The question was which of 8 crystals of two elements had a c-axis lattice thermal conductivity at 300 K of 137.50 W/(m K), within 4.00 W/(m K). We calculated the c-axis lattice thermal conductivity at 300 K one candidate at a time, with PBEsol in VASP 6.6.1.

Here is the transverse speed of sound for each candidate, as known from earlier calculations.

| candidate | structure | transverse speed of sound (km/s) |
|---|---|---|
| InP | wurtzite | 2.588 |
| GeO2 | P3_221 | 2.430 |
| AlF3 | R-3c | 4.450 |
| MoN2 | P6_3/mmc | 5.458 |
| MgO | wurtzite | 3.811 |
| LaCl3 | P6_3/m | 2.191 |
| Si7Ge | I-42m | 4.699 |
| Ca3Sb2 | P-3m1 | 2.096 |

Earlier results for crystals of two elements showed that those with a higher transverse speed of sound mostly had a higher c-axis lattice thermal conductivity at 300 K. We used that to guide the choice. Our first calculation was for LaCl3 and gave a c-axis lattice thermal conductivity at 300 K of 3.31 W/(m K). With the result below the target, we chose MoN2, which had a higher transverse speed of sound at 5.458 km/s, and got 136.29 W/(m K). So this crystal was the one, and the search ended.